Here we have 15 crystals that contain oxygen, and we want the one whose bulk modulus is 192.2 GPa, within 6.0 GPa. We'll compute bulk modulus candidate by candidate with PBEsol in the unnamed code. Let's start from what we have: the formation energy of every candidate, known from earlier calculations.

```
candidate                  formation energy (eV/atom)
CdSO4 (Pmn2_1)                                -1.4426
NbGaPb2O6 (Amm2)                              -1.9145
Al2O3 (Pbcn)                                  -3.0127
TeSeO6 (R-3)                                  -0.5794
Ba2TiTaO6 (Fm-3m)                             -3.1578
CaGeO3 (cubic perovskite)                     -2.2918
Zn2GaNO2 (Cmc2_1)                             -1.1660
Be4Te3O (P-43m)                               -0.5840
Th4Se3SO4 (I4mm)                              -3.0086
Zn4SiSnO8 (F-43m)                             -1.7051
LiTaO3 (R-3c)                                 -2.7496
NbCrO4 (Pmn2_1)                               -2.2682
HfZn2SiO6 (R3)                                -2.4080
Sr5Ta2Nb2O15 (P-3m1)                          -3.0636
La3YO (Pm-3m)                                 -1.1859
```

For crystals that contain oxygen, a higher formation energy has mostly gone with a lower bulk modulus in earlier results, so that's a useful guide here.

We start with HfZn2SiO6, and its bulk modulus comes out at 220.6 GPa.

Too high. Next is NbGaPb2O6, whose formation energy is higher at -1.9145 eV/atom, and it gives 126.6 GPa.

A linear estimate from the last two runs points to a formation energy of around -2.2589 eV/atom. So next is NbCrO4, at -2.2682 eV/atom, and the result is 89.8 GPa.

So NbCrO4 took us further from the target, even though formation energy said otherwise. Formation energy is only a rough guide, and the search continues. Since the result is below the target, we pick CaGeO3 with its lower formation energy of -2.2918 eV/atom. That gives 191.3 GPa.

So the search stops here: this crystal is the one, found after four runs.